### Finding a crystal with a wanted density of states near the Fermi level among crystals of space group C2/m that contain tungsten

The aim is to find, among 13 crystals of space group C2/m that contain tungsten, one with a density of states near the Fermi level of 0.413 states/eV per atom (tolerance 0.006 states/eV per atom). Each candidate is calculated in turn with LDA in SIESTA 5.4.2. From earlier calculations, the candidates have the following volumes per atom:

\begin{tabular}{lr}
\hline
candidate & volume per atom (Å³) \\
\hline
NbW4 & 15.7 \\
TiW4 & 15.3 \\
TaW6 & 15.7 \\
NbW6 & 15.7 \\
VWSi4 & 12.8 \\
HfWSi4 & 14.3 \\
TiTa2W2C5 & 10.3 \\
TaWC2 & 10.5 \\
WP2 & 14.3 \\
ZrWSi4 & 14.6 \\
TaAl6W & 14.9 \\
NbWSi4 & 13.7 \\
HfTa2W2C5 & 10.7 \\
\hline
\end{tabular}

Earlier results show that, for crystals of space group C2/m that contain tungsten, the density of states near the Fermi level is mostly higher when the volume per atom is larger. This guides which candidate comes next.

First up is ZrWSi4: 0.300 states/eV per atom. Too low. Next is NbW4, with the larger volume per atom of 15.7 Å³, giving 0.409 states/eV per atom. That matches 0.413 states/eV per atom within tolerance, and this crystal is the one looked for, found after two runs.